### Determination of the pressure at which Pd4SiGe3 (P2_1/m) attains a given mean nearest-neighbour distance

The question to be answered is at which pressure the mean nearest-neighbour distance of Pd4SiGe3 (P2_1/m) reaches 2.4440 Å, within 0.0020 Å. It is answered by calculations with r2SCAN in the unnamed code. The settings at which a calculation may be performed are restricted to 0, 3, 6, 9 and 12 GPa.

The search is begun at 6 GPa, where 2.4611 Å is found.

It is known that pressure usually brings the atoms closer together. With the current value too high, the setting is therefore moved to 12 GPa, and 2.4448 Å is obtained. The target of 2.4440 Å is thus met within the tolerance, and the search is complete after two runs.